### Choosing from crystals of three elements on the basis of density

Which of 12 crystals of three elements has a density of 7.9 g/cm³, within 0.3 g/cm³? The density is calculated for one candidate at a time with PBE in VASP.

The mean atomic mass of each candidate is already known and is listed below.

```
candidate     structure  mean atomic mass (u)
Ge5SeS4            Immm                    57
Al3FeO6              R3                    23
SiGe3C4           P-43m                    37
Zn6TeSe5            R32                    76
YPtSb      half-Heusler                   135
PtWSi              Pnma                   136
Si5Ge2Sn             Pm                    51
CdRuP2              R3m                    69
Hf3Ge3N8           Imm2                    62
Ge5SnN8              Pm                    42
Y3SbAs2            Immm                    90
Ta2RuN3           P-62m                    84
```

Within crystals of three elements, earlier work shows that a higher density is mostly found together with a higher mean atomic mass, and candidates are chosen accordingly.

The first calculation, for Si5Ge2Sn, yields 3.7 g/cm³.

With the result below the target, Y3SbAs2 follows, having a mean atomic mass of 90 u, which is higher. Its result is 5.6 g/cm³.

The value lies below the target, so YPtSb, whose mean atomic mass of 135 u is higher, is calculated next, giving 9.3 g/cm³.

The mean atomic mass of the wanted crystal should lie between 90 u and 135 u, on the evidence of the results so far and the rule behind the search. No untried candidate is to be found there, so the search stopped after three runs. The nearest result was 9.3 g/cm³, for YPtSb.